Search among crystals of space group R-3m for a given mean nearest-neighbour distance

Goal: among 15 crystals of space group R-3m, find one with a mean nearest-neighbour distance of 3.12 Å within 0.05 Å. The mean nearest-neighbour distance is computed with PBE in Quantum ESPRESSO for one candidate after another.

The mean atomic mass is already known for every candidate and is listed below.

```
candidate,mean atomic mass (u)
Ni2PdPt,104.72
CdSnSe2,97.27
Ga3InCd2O8,48.34
MgZrN2,35.89
InHg,157.70
ZrCdN2,57.91
PtSn3S8,67.31
Ga5Co2Ru3,76.97
Zr2NbB6,37.80
MnCo6O8,35.77
HgPbTe2,165.75
Li2NbCo3O8,29.40
CdAu4,180.06
Mn3Fe2O5,35.65
NbWC2,75.19
```

Earlier results for crystals of space group R-3m show that those with a higher mean atomic mass mostly have a larger mean nearest-neighbour distance. I used this to guide the choice. I began with CdSnSe2. Its mean nearest-neighbour distance comes out as 2.92 Å. The value lies below the target, which points to a higher mean atomic mass. The next candidate is Ni2PdPt, with 104.72 u, and it yields 2.63 Å. With Ni2PdPt the result moved away from the target. So mean atomic mass alone does not settle it, and I continue. Since the result is below the target, I picked a crystal with a higher mean atomic mass: InHg, at 157.70 u. It gives 3.15 Å. This is the crystal I was looking for, so the search ends here.